This entry tracks the search for the strain along [001] under uniaxial stress that brings the uniaxial stress of Al2GaInSb4 (Cm) to -0.491 GPa, within 0.070 GPa, using PBEsol calculations in Quantum ESPRESSO 7.5. We only have calculations at -1, -0.5, +0.5 and +1 %, so those are the settings to choose from.

We start at -0.5 %, which gives -0.351 GPa. The value so far is too high. Since more stretching needs more tensile stress, the next setting to try is -1 %, which gives -0.714 GPa. The results for -1 % and -0.5 % bracket the target of -0.491 GPa, and there is no setting between them. Neither is within the tolerance, so the search stops without a match. The nearest result is -0.351 GPa, from -0.5 %. Connecting the two results by a straight line, the target is met at about -0.69 %.